Calculations with PBE in CP2K were used to find the biaxial strain in the (11-20) plane at which the in-plane stress of AlGaO3 (R3m) is -3.90 GPa, within 0.50 GPa. The setting can only take the values -1.6, -0.8, +0.8 and +1.6 %.

I began at -0.8 % and got -2.62 GPa. The value so far is too high. Since more stretching needs more tensile stress, the next setting to try is -1.6 %, which gives -5.27 GPa. The target of -3.90 GPa falls between the results for -1.6 % and -0.8 %, which are adjacent settings, and both miss it by more than the tolerance. Best available: -0.8 %, giving -2.62 GPa. A straight line between the two reaches the target near -1.19 %.